### Search over pressure for a target volume per atom of CS2 (Pnma)

This search looks for the pressure at which CS2 (Pnma) reaches a volume per atom of 25.363 Å³, within 0.300 Å³. I ran the calculations with HSE06+D3 in VASP 6.6.1. My runs are restricted to a fixed set of settings, namely 0, 0.5, 1, 1.5 and 2 GPa.

Starting point: 2 GPa, result 23.045 Å³. The last value was too low. Because pressure lowers the volume per atom, I chose 1.5 GPa for the next run, and it gave 23.977 Å³. That moved toward the target but fell short. Going further, to 0.5 GPa, gave 26.881 Å³. A straight line through the last two runs reaches the target at about 1.02 GPa. The nearest available setting is 1 GPa, which gave 25.190 Å³. The result lies within the tolerance of the target, so no further runs are needed.